### Finding the strain along [0001] under uniaxial stress that gives Ti (hcp) a target minimum optical phonon frequency

Using UPET 0.3.1 with PET-OMAD-S, we search for the strain along [0001] under uniaxial stress at which Ti (hcp) has a minimum optical phonon frequency of 124 cm⁻¹, to within 1 cm⁻¹. Runs can be done at 0, +0.75, +1.5 and +2.25 %, but not at any setting in between or beyond.

The search begins at +1.5 %, with a result of 128 cm⁻¹.

Since the result is too high and the direction is not yet known, we make a second run at 0 %. The result is 134 cm⁻¹.

Drawing a straight line through the last two points puts the target near +2.50 %, so we run at +2.25 %, the closest setting available, and get 122 cm⁻¹.

None of the available settings works. The target of 124 cm⁻¹ falls between the results for the neighbours +1.5 % and +2.25 %, and both miss by more than the tolerance. Of the two, +2.25 % comes closest with 122 cm⁻¹. A straight line between the results suggests about +2.00 %.